### On the pressure required for a target lattice parameter a in Ti6NbN7 (R-3m)

At which pressure the lattice parameter a of Ti6NbN7 (R-3m) reaches 2.9844 Å, within 0.0010 Å, is determined below by a series of r2SCAN calculations in the unnamed plane-wave code. The available runs are restricted to the settings 0, 3, 6 and 9 GPa.

At 0 GPa, the first run yields 3.0043 Å. The last value was too high. Because pressure usually shortens the lattice parameters, the search continued at 3 GPa, where the value is 2.9944 Å. A straight line through the last two runs reaches the target at about 6.0 GPa. The nearest available setting is 6 GPa, which gives 2.9849 Å. This lies within the tolerance, and the search is complete after three runs.